At which biaxial strain in its plane does the band gap of PtSn2Se4S2 (single layer) hit 1.070 eV, within 0.009 eV? We find out by running PBEsol calculations in GPAW 26.7.0. Keep in mind that the calculations can only be done at 0, +0.8, +1.6 and +3.2 %.

At 0 %, the first result is 0.982 eV. The starting run used an end-of-range setting, and the result undershot. Only one side is left to try, so +0.8 % comes next, with a result of 1.029 eV. The straight line through the two most recent runs hits the target around +1.50 %. At +1.6 %, the nearest available setting, we get 1.075 eV. That result is within the tolerance, which wraps up the search after three runs.